The search covers 10 crystals of space group P2_1/m, and ends when a candidate with a formation energy of -0.1915 eV/atom, within 0.0300 eV/atom, is found. Each rev-vdW-DF2 calculation is done in Quantum ESPRESSO 7.5. Earlier calculations give the following mean nearest-neighbour distance for the candidates:

```
candidate  mean nearest-neighbour distance (Å)
Sn2TeSe                                   2.86
GeSnSeS                                   2.56
Ge4Te2SeS                                 2.67
Sn2SeS3                                   2.61
Ge2TeSe                                   2.68
BaCSNCl                                   2.01
MoTe2                                     2.75
GeBiSbTe4                                 2.99
PbCSNCl                                   1.93
TiMoTeSe3                                 2.58
```

In earlier results for crystals of space group P2_1/m, those with a larger mean nearest-neighbour distance have mostly had a higher formation energy. This trend, which holds for crystals of space group P2_1/m, is used to guide the choice.

The first calculation, for GeSnSeS, gives a formation energy of -0.4297 eV/atom. This is too low, so a crystal with a larger mean nearest-neighbour distance is tried next: MoTe2, whose mean nearest-neighbour distance is 2.75 Å. It gives -0.2109 eV/atom. The search is complete after two runs, as this is the crystal sought.